Target mean nearest-neighbour distance in crystals that contain antimony: a candidate search

For 15 crystals that contain antimony, the aim is to find one with a mean nearest-neighbour distance of 2.3328 Å (tolerance 0.0400 Å). The mean nearest-neighbour distance was obtained one candidate at a time, using vdW-DF-C09 in SIESTA 5.4.2. The known values of mean atomic mass for all candidates are given in the following table.

```
candidate,mean atomic mass (u)
Li2BiSbS4 (P4/mmm),59.1
AlGa2Sb3 (Imm2),88.6
GaSb (R-3m),95.7
BaSbO3 (R-3),61.4
Ga2In4Sb5N (P3m1),101.8
CdSnSb2 (P3m1),118.7
Li2SbPO6 (R-3),26.3
BSbP2 (P3m1),48.6
Ga4SbAs3 (Amm2),78.2
Li2TaSbO6 (R-3),41.3
InSbTe2Se (R3m),114.2
Ga2In2Sb3As (R3m),101.2
In8SbAs2P5 (R3m),84.1
CrSb2 (Pnnm),98.5
BiSb (R3m),165.4
```

Previous results on crystals that contain antimony were used as a guide. For these, a higher mean atomic mass has mostly been accompanied by a larger mean nearest-neighbour distance. The search begins with Ga2In4Sb5N. Its mean nearest-neighbour distance comes out as 2.5901 Å. Too high a value is obtained, so the search moves to a lower mean atomic mass. Ga4SbAs3, at 78.2 u, gives 2.4967 Å. A straight line through the last two results puts the target at a mean atomic mass of about 36.8 u. Of the remaining candidates, Li2TaSbO6 comes nearest (41.3 u), and it gives 1.9657 Å. From a straight line through the two most recent results, a mean atomic mass of about 66.8 u is expected to meet the target. BaSbO3, with 61.4 u, is nearest among those left and yields 2.2115 Å. No crystal meeting the criterion was identified in four runs. The required mean atomic mass is estimated to lie between 61.4 u and 78.2 u, judging from the results obtained and the rule followed in the search. None of the candidates not yet computed has a value in that range. The best result was recorded for BaSbO3: 2.2115 Å.